This section looks among 11 crystals that contain aluminium for one whose formation energy lies within 0.10 eV/atom of -1.77 eV/atom. Each candidate was calculated in turn with r2SCAN in VASP.

Earlier calculations provide the following values of the volume per atom for the candidates.

```
candidate          volume per atom (Å³)
Al3GaO6 (Cm)                       9.61
Al5AsP3N (R3m)                    18.78
AlCuRu2 (Heusler)                 13.00
TiAl2O5 (Cmcm)                    10.15
AlCdSbS (R3m)                     27.41
YScAl2O6 (Imm2)                    9.81
Ti2Al9NiPt3 (R3)                  16.46
Ti2AlCu (P2_1/m)                  15.19
Al6AsN5 (P31m)                    11.88
Al5In3As4P4 (P1)                  23.49
Sc6AlInN8 (P2)                    11.26
```

In earlier results for crystals that contain aluminium, those with a larger volume per atom mostly had a higher formation energy. I relied on this when choosing the next candidate. A first calculation for AlCuRu2 gave -0.10 eV/atom. This is too high, so I turned to a crystal with a smaller volume per atom: Al3GaO6, whose volume per atom is 9.61 Å³. It gave -3.04 eV/atom. I estimated the required volume per atom at about 11.07 Å³ with a straight line through the last two points. Sc6AlInN8, at 11.26 Å³, was the closest match left and gave -1.77 eV/atom. That places the crystal within the tolerance, and the search among the candidates ended there.